The aim is to find, among 12 crystals of space group C2/m that contain carbon, one whose maximum zone-centre phonon frequency without LO shift is 683.21 cm⁻¹ within 8.00 cm⁻¹. Candidates are done one at a time, with SevenNet-l3i5 in SevenNet 0.13.0.

Earlier calculations provide the volume per atom of every candidate. The table shows them.

| candidate | volume per atom (Å³) |
|---|---|
| TaNbC2 | 11.343 |
| Mo6C5 | 11.283 |
| Cr2Mo2C3 | 10.922 |
| Lu2C2O7 | 10.541 |
| Zr6P5C | 17.629 |
| Zr6B5C | 14.460 |
| Ti2WMoC4 | 10.305 |
| Ti3CN2 | 9.827 |
| Ta2CrC3 | 10.471 |
| HfNb2C3 | 11.770 |
| Ti2TaVC4 | 10.236 |
| Cr2Al2C3 | 10.238 |

Among crystals of space group C2/m that contain carbon, those with a larger volume per atom mostly have a lower maximum zone-centre phonon frequency without LO shift. Earlier results show this. The search uses it. The search starts with Ti2TaVC4, whose maximum zone-centre phonon frequency without LO shift is 733.04 cm⁻¹. This is above the target. A candidate with a larger volume per atom is needed, and Cr2Mo2C3 (10.922 Å³) is chosen. It gives 710.27 cm⁻¹. A linear estimate from the last two results gives a volume per atom of about 11.737 Å³. The nearest remaining candidate is HfNb2C3, with 11.770 Å³. Its result is 677.50 cm⁻¹. This is the crystal sought. The search took three runs.